The aim is to find the biaxial strain in the (010) plane that gives Al2CoNi (P2/m) an in-plane stress of -4.696 GPa, to within 0.400 GPa. We run calculations with PBEsol in VASP to find it. Only the following settings are possible for the runs: -1.5, -0.75, +0.75 and +1.5 %.

The first run is at +1.5 %. It gives 4.158 GPa.
It is known that more stretching needs more tensile stress. The current value is too high, so the next setting was +0.75 %. This run gave 2.158 GPa.
A linear estimate from the last two runs gives about -1.82 %. The closest setting we have is -1.5 %. The run there gives -4.614 GPa.
This result is within the tolerance. The search took three runs in total.